**Worked problem: a target refractive index at 589 nm with excitons among crystals that contain fluorine**

From 8 crystals that contain fluorine, find one with a refractive index at 589 nm with excitons of 1.722, to within 0.020. Candidates are calculated singly with HSE06+BSE in VASP. All structures come from an earlier relaxation with HSE06, a different method. Given data: the energy of the first bright exciton of every candidate, taken from earlier calculations.

| candidate | first bright exciton (eV) |
|---|---|
| BaGeF6 (R-3m) | 7.1 |
| BaSnF6 (R-3m) | 6.0 |
| Ca3PbF8 (Pm-3m) | 5.6 |
| LiBF4 (Cmcm) | 8.8 |
| CaPbF4 (P4/mmm) | 4.9 |
| NaBF4 (Cmcm) | 8.8 |
| SrF2 (fluorite) | 7.7 |
| CaPb3F8 (Pm-3m) | 4.8 |

To choose the next candidate, use the trend seen earlier for crystals that contain fluorine: those with a higher energy of the first bright exciton mostly have a lower refractive index at 589 nm with excitons.

First comes BaGeF6. Its refractive index at 589 nm with excitons is 1.562. The result lies below the target, so Ca3PbF8, whose energy of the first bright exciton is lower at 5.6 eV, is tried. It gives 1.681. Next comes CaPbF4, whose energy of the first bright exciton of 4.9 eV is nearest to 5.1 eV, where a straight line through the last two results reaches the target. It gives 1.815. Result: no crystal found. From the results so far and the rule that guided the search, the wanted crystal should have an energy of the first bright exciton between 4.9 eV and 5.6 eV, yet none of the untried candidates falls in that range. The closest result was that of Ca3PbF8, with 1.681.